## A target formation energy among crystals of four elements

Target: a formation energy of −2.7764 eV/atom, within 0.0700 eV/atom. Candidates: 9 crystals of four elements. Each is calculated in turn with PBE in VASP. Known values of the mean nearest-neighbour distance, from earlier calculations:

```
candidate            mean nearest-neighbour distance (Å)
Ta2CuAgS4 (P3m1)                                  2.3925
SrLi4S2Br2 (P4/mmm)                               2.5580
Sr4ScNbS8 (C2/m)                                  2.6001
Na2NbSbO6 (R3)                                    2.0527
Fe3NiPdPt (Pmm2)                                  2.5482
GaInTeSe (Ima2)                                   2.7273
TiMo3CN3 (P3m1)                                   2.1542
Mg2TiMnO6 (P4/mmm)                                2.0056
Mg4ScNbO8 (I-4)                                   1.9116
```

Among crystals of four elements, a larger mean nearest-neighbour distance has mostly gone with a higher formation energy in earlier results. The choice follows this trend. Starting with Fe3NiPdPt gives −0.1095 eV/atom. The last result is too high. A smaller mean nearest-neighbour distance points to Mg4ScNbO8 (1.9116 Å), which gives −2.7557 eV/atom. The result lies within the tolerance, so this is the crystal being sought.